Crystals of four elements: selection by formation energy

The search covers 9 crystals of four elements and seeks a formation energy of -1.5954 eV/atom, within 0.0800 eV/atom. Each step is one MACE-MPA-0 calculation in MACE 0.3.16. The mean nearest-neighbour distance of each candidate is known from earlier calculations and listed below.

```
candidate           mean nearest-neighbour distance (Å)
Ti2InAgO6 (I-42m)                                2.0549
ZrHfTi2Se8 (Pm)                                  2.6475
Y3Sc2AlN6 (P3m1)                                 2.3012
Cs4TiSnI12 (R-3m)                                3.1570
MgHfAl2O6 (I-42m)                                1.9260
Ga2InBSb4 (P3m1)                                 2.5624
MgSn2PbO6 (P4/mmm)                               2.1845
HfCd2SiO6 (Cm)                                   1.9660
In2AgAuPd2 (P3m1)                                2.8231
```

Since earlier results for crystals of four elements mostly pair a larger mean nearest-neighbour distance with a higher formation energy, the search is guided by the mean nearest-neighbour distance. The search starts with ZrHfTi2Se8, which gives -1.0942 eV/atom. The result is above the target. A smaller mean nearest-neighbour distance is needed, so Y3Sc2AlN6 (2.3012 Å) comes next and gives -1.6118 eV/atom. This crystal meets the target -1.5954 eV/atom, and the search ends.